The goal is to find, among 12 crystals of space group R3m, a crystal with a band gap of 8.48 eV. A deviation of 0.30 eV is accepted. The band gap of each candidate is computed separately with G0W0@PBE in VASP 6.6.1. The crystal structures were relaxed beforehand with r2SCAN. The known mean atomic mass of each candidate is given in the following table.

```json
[
  {"candidate": "Cs2CdSeSO6", "mean atomic mass (u)": 53.2},
  {"candidate": "CsGeI3", "mean atomic mass (u)": 117.2},
  {"candidate": "NaGeI3", "mean atomic mass (u)": 95.3},
  {"candidate": "K2BrClO6", "mean atomic mass (u)": 29.0},
  {"candidate": "Si3Sn", "mean atomic mass (u)": 50.7},
  {"candidate": "ZrHfPb2O6", "mean atomic mass (u)": 78.0},
  {"candidate": "KGeI3", "mean atomic mass (u)": 98.5},
  {"candidate": "RbClO3", "mean atomic mass (u)": 33.8},
  {"candidate": "RbGeI3", "mean atomic mass (u)": 107.8},
  {"candidate": "KClO3", "mean atomic mass (u)": 24.5},
  {"candidate": "GaAlSb2", "mean atomic mass (u)": 85.1},
  {"candidate": "CsYBr2Cl2", "mean atomic mass (u)": 75.4}
]
```

Earlier results indicate a rule for crystals of space group R3m. Those with a higher mean atomic mass mostly show a smaller band gap. The search relies on this rule.

1. The calculation for NaGeI3 comes first. It yields 1.79 eV.
2. This is too low. A crystal with a lower mean atomic mass is next: K2BrClO6, with 29.0 u. It gives 7.40 eV.
3. The value is below the target. The next candidate needs a lower mean atomic mass. KClO3 has 24.5 u and gives 8.58 eV.

This is the crystal that was looked for. No further candidates need to be checked.